**Which of the crystals that contain indium has the wanted band gap**

Our goal is a crystal with a band gap of 1.23 eV, allowing 0.05 eV either way. There are 10 crystals that contain indium to choose from, and each calculation, done with LDA in VASP, covers one of them. For each candidate, the mean nearest-neighbour distance is known from earlier calculations and is shown in the table.

| candidate | mean nearest-neighbour distance (Å) |
|---|---|
| GaIn2P3 (P3m1) | 2.43 |
| In3As2N (P3m1) | 2.38 |
| AlInCu2O4 (P2/m) | 1.86 |
| GaInBiAs (P3m1) | 2.55 |
| In3Sb2P (I-4m2) | 2.68 |
| YInCdO4 (R3m) | 2.16 |
| AlGaIn2SbAs3 (Pm) | 2.52 |
| GaInGeO4 (R3m) | 2.01 |
| InAlN2 (Cm) | 1.95 |
| InAuSe2 (P3m1) | 2.56 |

This trend holds for crystals that contain indium in earlier results: a larger mean nearest-neighbour distance mostly comes with a smaller band gap. It helps us decide which candidate to try. The first candidate is YInCdO4. Its band gap comes out as 1.07 eV. Since the result is too low, GaInGeO4 comes next. Its mean nearest-neighbour distance of 2.01 Å is smaller. The calculation gives 0.76 eV. The result for GaInGeO4 moved away from the target, against the rule of thumb. So the mean nearest-neighbour distance is not all that counts here. Being below the target, the result points to a smaller mean nearest-neighbour distance. For AlInCu2O4 (mean nearest-neighbour distance 1.86 Å), the calculation gave 1.26 eV. This crystal fits the target, and the search is done.